A crystal with a minimum direct gap of 4.974 eV, within 0.200 eV, is sought among 13 crystals of space group R3. One candidate at a time is calculated with HSEsol in VASP 6.6.1. The crystal structures had been relaxed beforehand with a different method, PBEsol.

The candidates and their known mean atomic masses are listed below.

| candidate | mean atomic mass (u) |
|---|---|
| LaAlO3 | 42.8 |
| ZnSiBi2O6 | 60.7 |
| Sc2AlGaO6 | 28.3 |
| Sc2GaInSe6 | 74.8 |
| Sc2GaInS6 | 46.7 |
| Li2TiWO6 | 34.2 |
| ZrCdAu6Se6 | 132.8 |
| AlBiO3 | 56.8 |
| ZnPbBi2O6 | 78.7 |
| ZnSnBi2O6 | 69.8 |
| Ru4Si3Ge | 70.1 |
| LiTaNbHO6 | 37.8 |
| ZnGeBi2O6 | 65.2 |

The choice of candidates is guided by earlier results for crystals of space group R3. In these, the minimum direct gap is mostly smaller when the mean atomic mass is higher.

The search starts with Ru4Si3Ge, which gives 0.832 eV. This result is too low, so the next candidate should have a lower mean atomic mass. It is Sc2AlGaO6, with a mean atomic mass of 28.3 u, and gives 6.417 eV. A straight line through the last two results puts the target at a mean atomic mass of about 39.1 u. Of the remaining candidates, LiTaNbHO6 comes nearest, with 37.8 u. It gives 4.729 eV. Drawing a straight line through the last two results gives a mean atomic mass near 36.4 u. Li2TiWO6, with a mean atomic mass of 34.2 u, is the nearest candidate left and yields 5.003 eV. This crystal meets the target within the tolerance. The search is complete.